The aim is to find, among 14 crystals that contain niobium, one with a formation energy of -2.041 eV/atom within 0.090 eV/atom. Candidates are calculated one after the other with PBEsol in Quantum ESPRESSO 7.5. The table below lists the mean nearest-neighbour distance of each candidate from earlier calculations.

```
candidate         mean nearest-neighbour distance (Å)
Nb2CrSi6 (C222)                                 2.500
HfTa2NbC4 (R3m)                                 2.231
Ta3Nb3CN5 (Cm)                                  2.185
LiNbF3 (R-3c)                                   1.927
Nb2V2WC5 (R-3m)                                 2.136
NbV2WO8 (Imm2)                                  1.950
Nb4N5 (I4/m)                                    2.100
TiNb2N3 (P-3m1)                                 2.148
HfNbC2 (P-3m1)                                  2.295
Li3NbS4 (P-43m)                                 2.358
TaNbAsP (Imm2)                                  2.539
NbAl2Co (I-4m2)                                 2.689
Sr2ZrNbO6 (Pmm2)                                2.191
TaNbSi (P3m1)                                   2.537
```

Earlier results for crystals that contain niobium show that those with a larger mean nearest-neighbour distance mostly have a higher formation energy. This trend guides the choice of candidates.

The first candidate is Nb4N5, with a formation energy of -1.265 eV/atom.

This is too high, so a crystal with a smaller mean nearest-neighbour distance is next: LiNbF3, with a mean nearest-neighbour distance of 1.927 Å. It gives -2.058 eV/atom.

With a result inside the tolerance, this is the crystal sought, found after two runs.